# Band gap of SrO2 (Cmcm) as a function of biaxial strain in the (001) plane

The task is to find the biaxial strain in the (001) plane at which SrO2 (Cmcm) has a band gap of 2.537 eV, within 0.005 eV. The runs use PBEsol in VASP. The calculations can be done at -1, 0, +1 and +2 % and at no other setting.

At 0 %, the first run gives 2.500 eV. This is too low. One run does not show the direction. A second run at +2 % gives 2.431 eV.

A straight line through the last two runs reaches the target at about -1.1 %. The nearest available setting is -1 %. It gives 2.535 eV. That meets the tolerance, and the search stops after three runs.